# Searching crystals that contain gallium for a target estimated Vickers hardness

Among 15 crystals that contain gallium, we seek one whose estimated Vickers hardness equals 5.15 GPa within 0.10 GPa. The estimated Vickers hardness is computed with MACE-MPA-0 in MACE, for a single candidate per run.

Previous calculations provide the mean nearest-neighbour distance of all candidates, and we summarise them in the table that follows.

| candidate | structure | mean nearest-neighbour distance (Å) |
|---|---|---|
| Ga2B2Sb3As | Pm | 2.29 |
| Al4GaSb2As3 | I-4m2 | 2.54 |
| AlGa2In3As6 | Cm | 2.55 |
| Ga2InAs2P | I-4m2 | 2.48 |
| AlGaIn2Sb2As2 | Fmm2 | 2.61 |
| Al4Ga2As5P | Cm | 2.45 |
| Ga3InSb3As | Amm2 | 2.65 |
| Al3GaIn2P6 | P31m | 2.41 |
| Ga4AsP3 | P-43m | 2.40 |
| AlGa3P2N2 | Pm | 2.08 |
| GaIn6As7 | R3 | 2.62 |
| AlGa2P3 | P3m1 | 2.38 |
| AlGaInAs3 | Cm | 2.51 |
| Al2Ga2Sb3As | P-4m2 | 2.62 |
| AlGa2In2Sb5 | Cm | 2.72 |

For crystals that contain gallium, earlier results indicate that the estimated Vickers hardness is mostly lower when the mean nearest-neighbour distance is larger. The next candidate is chosen with this in mind. We begin with GaIn6As7. Result: 3.28 GPa. The result is below the target. We therefore choose a candidate with a smaller mean nearest-neighbour distance, namely AlGa2P3 (2.38 Å), and obtain 6.31 GPa. From a linear estimate through the two most recent results, the target should lie at a mean nearest-neighbour distance of about 2.47 Å. The next candidate is Ga2InAs2P, with 2.48 Å, and it gives 4.61 GPa. A straight line through the two latest points gives a mean nearest-neighbour distance of about 2.45 Å. The nearest candidate left is Al4Ga2As5P (2.45 Å), which gives 5.21 GPa. This value matches the target of 5.15 GPa, so the crystal is the one sought, and we stop here.